**Which thickness of a film with (110) faces yields the wanted minimum direct gap for ZnTe (zinc blende)**

At what thickness of a film with (110) faces does ZnTe (zinc blende) have a minimum direct gap of 1.86 eV, within 0.04 eV? PBEsol runs in VASP are used to find out. The available settings are 4.3, 8.6, 12.9 and 17.2 Å, and nothing in between can be run.

Starting at 17.2 Å yields 1.57 eV. Run one took an extreme setting and fell short. Settings on one side are all that is left. Trying 12.9 Å gives 1.67 eV.

The change helped but did not suffice. At 8.6 Å, further along, the value is 1.86 eV. This lies within the tolerance. Done in three runs.

For reference, the runs in the order they were carried out:

```
thickness (Å)  minimum direct gap (eV)
17.2                              1.57
12.9                              1.67
8.6                               1.86
```